This study searches for the biaxial strain in the (010) plane that brings the minimum direct gap of BaSrTi2O6 (Cm) to 2.23 eV, to within 0.01 eV, using PBEsol calculations in GPAW 26.7.0. Runs can be performed at -1.6, -0.8, 0, +0.8 and +1.6 %, and at no settings in between.

At 0 %, the first calculation gives a value of 2.37 eV. To learn which way the value moves, a second run is made at -1.6 %, since the result so far is too high. This run gives 2.23 eV. That value is close enough to the target of 2.23 eV, and no further runs are needed.